ZrN (rock salt): finding the biaxial strain in the (001) plane that gives the wanted Fermi velocity

At which biaxial strain in the (001) plane does the Fermi velocity of ZrN (rock salt) reach 9.89 ×10⁵ m/s, within 0.03 ×10⁵ m/s? I answered this with PBEsol calculations in Quantum ESPRESSO 7.5. I have -1.2, 0, +1.2 and +2.4 % to choose from when setting up runs, and nothing in between.

The first run, at 0 %, gives 10.31 ×10⁵ m/s. The result is too high. I made a second run at +1.2 % to find the direction, and it gives 10.08 ×10⁵ m/s. By a straight line through the two latest results the target lies at about +2.2 %. At +2.4 %, the closest available, I get 9.88 ×10⁵ m/s. The target of 9.89 ×10⁵ m/s is met within the tolerance, and the search stops.

The table below lists every run from this page in the order they were done.

| strain (%) | mean Fermi velocity (×10⁵ m/s) |
|---|---|
| 0 | 10.31 |
| 1.2 | 10.08 |
| 2.4 | 9.88 |